The question is at which biaxial strain in its plane the film height of Ga2AgSbS5 (single layer) reaches 12.433 Å, within 0.020 Å. We answer it with PBEsol+D3(BJ) calculations in VASP. The set of possible runs is limited to -1, 0, +1 and +2 %.

So first we try 0 %. That gives 12.546 Å. The result is too high. To find out which direction helps, we make a second run at -1 %, which comes out at 12.672 Å. A linear estimate from the last two points puts the target near +0.9 %. So we go to +1 %, the closest available setting, and get 12.423 Å. So the result falls within the tolerance, and the search is finished after three runs.